**Selecting from crystals that contain zinc by transverse speed of sound**

There are 12 candidates, all of them crystals that contain zinc. We want one with a transverse speed of sound of 1.432 km/s, accurate to 0.040 km/s. The calculations use Stillinger-Weber, run in LAMMPS. Earlier calculations give the mean nearest-neighbour distance of each candidate. The table below lists these values.

| candidate | structure | mean nearest-neighbour distance (Å) |
|---|---|---|
| Zn3CdTe2Se2 | Fmm2 | 2.54 |
| Zn2Cd3TeSeS3 | P1 | 2.47 |
| ZnHg2Te3 | I-4m2 | 2.73 |
| Zn4TeSeS2 | Pm | 2.41 |
| Zn5TeS4 | I-4m2 | 2.39 |
| ZnHgSe2 | Cm | 2.50 |
| Zn2Hg2Se3S | Pm | 2.45 |
| Zn6Te2SeS3 | Pmm2 | 2.44 |
| ZnHg3Te2SeS | Cm | 2.57 |
| ZnHg4Te5 | Imm2 | 2.73 |
| Zn3CdHgS5 | R3m | 2.38 |
| ZnCd6HgSe8 | P1 | 2.57 |

We can use a trend found in earlier results for crystals that contain zinc. In these crystals, the transverse speed of sound is mostly lower where the mean nearest-neighbour distance is larger. That guides our choice.

First we take Zn2Hg2Se3S. Its transverse speed of sound is 1.950 km/s. Too high. Next comes ZnHg3Te2SeS, with a larger mean nearest-neighbour distance of 2.57 Å. It yields 1.548 km/s. The result exceeds the target. The next candidate should have a larger mean nearest-neighbour distance. We take ZnHg2Te3, whose mean nearest-neighbour distance is 2.73 Å, and obtain 1.465 km/s. This lies within the tolerance. The search therefore stops at this crystal.